Problem: which of 10 films that contain lithium has a band gap of 0.85 eV within 0.09 eV? The band gap is calculated one candidate at a time with PBEsol in GPAW.

The table lists the mean nearest-neighbour distance of each candidate as obtained in earlier calculations.

\begin{tabular}{lrrr}
\hline
candidate & crystal structure & film & mean nearest-neighbour distance (Å) \\
\hline
Na2Li2TeSe(11-20) & R3m & 9.4 Å & 2.7044 \\
LiAg2Br3(010) & Cmmm & 8.4 Å & 2.7552 \\
LiTiFePt(110) & F-43m & 8.3 Å & 2.4924 \\
Li3P(10-10) & P6\_3/mmc & 3.6 Å & 2.2766 \\
LiGaS2(100) & Pmn2\_1 & 5.7 Å & 2.2403 \\
LiC(010) & Immm & 16.9 Å & 1.7202 \\
Li2AlCuAs2(11-20) & R3m & 6.2 Å & 2.4472 \\
LiGaSe2(110) & I-42d & 10.4 Å & 2.4099 \\
LiAlBr4(100) & Cmmm & 8.4 Å & 2.4155 \\
BaLiBi(11-20) & P-6m2 & 4.9 Å & 2.9084 \\
\hline
\end{tabular}

For films that contain lithium, earlier results indicate that the band gap is mostly smaller where the mean nearest-neighbour distance is larger. The search uses this as a guide. Calculation begins with BaLiBi(11-20), which gives 0.00 eV. Since the value lies below the target, LiAg2Br3(010) is chosen for its smaller mean nearest-neighbour distance of 2.7552 Å. It yields 0.83 eV. This crystal is the one sought, and the search ends after two runs.